Calculations with r2SCAN in VASP determine at which shear strain between [001] and [110] the mean nearest-neighbour distance of InP (zinc blende) comes to 2.5568 Å within 0.0010 Å. The available settings are limited to 0, +2.25, +4.5 and +6.75 %.

The first run, at +6.75 %, gives 2.5316 Å. Because the first run already sits at the end of the available range and its result is too low, the search continues on the one remaining side with +4.5 %, which yields 2.5396 Å.

A straight line through the last two runs reaches the target at about -0.3 %. The nearest available setting is 0 %, which gives 2.5568 Å. The result meets the target of 2.5568 Å within the tolerance, so the search stops after three runs.

We summarize all of these runs in the table below, listed in the order in which they ran.

| strain (%) | mean nearest-neighbour distance (Å) |
|---|---|
| 6.75 | 2.5316 |
| 4.5 | 2.5396 |
| 0 | 2.5568 |